The question: which of 17 crystals that contain mercury has a band gap of 3.08 eV, within 0.09 eV? The band gap is calculated with HSE06@PBE in GPAW 26.7.0, one candidate at a time. The geometries come from an earlier relaxation with r2SCAN. The candidates and their known mean atomic mass:

| candidate | structure | mean atomic mass (u) |
|---|---|---|
| Mg3HgSe2S2 | P3m1 | 61.9 |
| Mg2CdHg3Te6 | C2 | 127.4 |
| Mg2Cd2HgTeSe4 | C2 | 91.8 |
| ZnHgSeS | P3m1 | 94.3 |
| Zn2CdHgTe4 | Cm | 119.3 |
| CdHgS2 | Pmc2_1 | 94.3 |
| MgAg2HgAs2S6 | P1 | 65.2 |
| Mg2Cd3Hg3Te8 | P222 | 125.5 |
| Zn2Hg2SeS3 | P3m1 | 88.4 |
| Ba2HgB2O6 | R-3m | 53.9 |
| Hg2IBr | I4mm | 152.0 |
| CdAg2HgAs2S6 | P1 | 72.6 |
| Mg2ZnHgTe3S | Pmm2 | 91.2 |
| Sr2HgB2O6 | R-3m | 44.9 |
| HgPb3Se2S2 | Cm | 130.5 |
| MgCdHgTe3 | C222 | 120.0 |
| K4ZnHgCl8 | Pm | 50.4 |

For crystals that contain mercury, mean atomic mass and band gap tend to move in opposite directions. A higher mean atomic mass mostly means a smaller band gap. This trend steers the search.

1. The search begins with CdHgS2, which gives 1.23 eV.
2. Below the target, so we move to a lower mean atomic mass. Sr2HgB2O6 (44.9 u) yields 3.13 eV.

This crystal is the one sought. The search took two runs.